For a set of 15 crystals of two elements, a candidate with an effective electron mass of 0.215 mₑ, within 0.040 mₑ, was sought. The calculations were performed with GPAW and GLLB-SC, one candidate at a time. The structures used here were obtained from a preceding relaxation with r2SCAN+D3(BJ).

Values of the minimum direct gap are available from earlier calculations for all candidates and are collected in the following table.

```
candidate  structure  minimum direct gap (eV)
SnBr4         P2_1/c                    4.502
ZrS2       CdI2 type                    2.682
SnO2          P6_3mc                    4.083
PbO           P4/nmm                    3.741
PI3             P6_3                    3.310
BeCl2           Ibam                   10.576
HgI           I4/mmm                    2.641
GaSe           P-6m2                    1.755
As2O3          Fd-3m                    6.623
MoSe2       P6_3/mmc                    1.765
H2S           P4_2nm                    7.682
Se5S              P1                    1.991
PtO2       CdI2 type                    2.969
GaTe            C2/m                    1.628
MgI2       CdI2 type                    6.320
```

Candidates were selected with the help of earlier results for crystals of two elements, which show that a larger minimum direct gap mostly coincides with a larger effective electron mass.

Initially, ZrS2 was calculated, and its effective electron mass was found to be 0.724 mₑ.

The value being above the target, the next candidate was GaTe, which has a smaller minimum direct gap (1.628 eV). It gave 0.241 mₑ.

With this value, the crystal sought was found, and no further candidates were examined.